**Memo: uniaxial strain along z needed to reach a target band gap for KMgF3 (cubic perovskite)**

Target: a band gap of 7.17 eV for KMgF3 (cubic perovskite), within 0.01 eV. The setting varied is uniaxial strain along z, and the band gap is calculated with PBE using the unnamed code. Runs are available only at -3, -2.4, -1.2, -0.6 and 0 %.

At 0 %, the starting point, the result is 6.96 eV. Run one was made at the end of the range and returned too low a value. That leaves settings on one side only. -1.2 % comes next and gives 7.04 eV. The next setting comes from a straight line through the last two runs, which hits the target at roughly -3.15 %. Nearest available is -3 %, with 7.17 eV. Since this is within tolerance, the search ends after three runs.